### Screening crystals of space group Cm for a target minimum optical phonon frequency

PET-OMat-S calculations in UPET, one candidate at a time, seek a minimum optical phonon frequency of 102.6 cm⁻¹ (within 4.0 cm⁻¹) among 12 crystals of space group Cm. The table lists the bulk modulus of each candidate, as obtained in earlier calculations.

| candidate | bulk modulus (GPa) |
|---|---|
| AlIn2As2P | 57.0 |
| TiTaNb2O8 | 161.3 |
| YGa5N6 | 147.2 |
| AlGa2In2P5 | 69.2 |
| GaIn3Sb3As | 41.2 |
| Si4SnC5 | 184.4 |
| Al5In3Sb8 | 43.7 |
| Y3Sc4N7 | 170.2 |
| YAl2GaN4 | 147.6 |
| Sc2FeBiO6 | 53.5 |
| ZnCdCu2O4 | 108.2 |
| Zn3Cd3Te5Se | 38.6 |

Among crystals of space group Cm, those with a higher bulk modulus have mostly had a higher minimum optical phonon frequency in earlier results, and the choice of candidates follows this.

Starting with Zn3Cd3Te5Se gives 27.3 cm⁻¹.

The result is too low, so YGa5N6 follows, with a higher bulk modulus of 147.2 GPa. It yields 94.3 cm⁻¹.

A straight line through the last two results puts the target at a bulk modulus of about 160.7 GPa. Of those left, TiTaNb2O8 comes nearest (161.3 GPa) and gives 102.2 cm⁻¹.

The result is within the tolerance, and this crystal is the one sought.